Locating the target band gap in a screen of crystals of space group R3m

Goal: find which of 8 crystals of space group R3m has a band gap of 1.895 eV, within 0.050 eV. Candidates are calculated one at a time with PBE0@PBE in GPAW 26.7.0. Relaxation of the structures was done earlier, with r2SCAN+D3(BJ).

The mean atomic mass is available for all candidates:

```json
[
  {"candidate": "CdSnS2", "mean atomic mass (u)": 73.81},
  {"candidate": "W3MoS8", "mean atomic mass (u)": 75.33},
  {"candidate": "InSbTe2Se", "mean atomic mass (u)": 114.15},
  {"candidate": "GaInSeS", "mean atomic mass (u)": 73.89},
  {"candidate": "GaSe", "mean atomic mass (u)": 74.35},
  {"candidate": "In2TeSe", "mean atomic mass (u)": 109.05},
  {"candidate": "Ga2SeS", "mean atomic mass (u)": 62.62},
  {"candidate": "GaInSe2", "mean atomic mass (u)": 85.62}
]
```

In earlier results for crystals of space group R3m, the band gap is mostly smaller where the mean atomic mass is higher. This is used to pick candidates.

Run 1, InSbTe2Se: 0.906 eV.

The value falls short, so we choose a lower mean atomic mass. GaInSe2, with 85.62 u, gives 1.597 eV.

A linear estimate from the last two results places the target near a mean atomic mass of 73.32 u. The closest remaining candidate is CdSnS2, at 73.81 u, which gives 1.929 eV.

This is the crystal that was looked for, and the search ends.